Search log for AlIr (CsCl type): which pressure gives a Fermi velocity of 4.48 ×10⁵ m/s, with a tolerance of 0.03 ×10⁵ m/s? Each point is a PBEsol calculation in Quantum ESPRESSO 7.5. Of all possible settings, only 0, 4, 8, 12 and 16 GPa can be used in a run.

At 12 GPa, the first calculation returns 4.64 ×10⁵ m/s.

Above target so far. To find out which way to go, the next run is at 4 GPa and gives 4.32 ×10⁵ m/s.

A straight line through the last two runs reaches the target near 8.0 GPa. The nearest available setting is 8 GPa, which gives 4.48 ×10⁵ m/s.

This meets the tolerance. Search finished.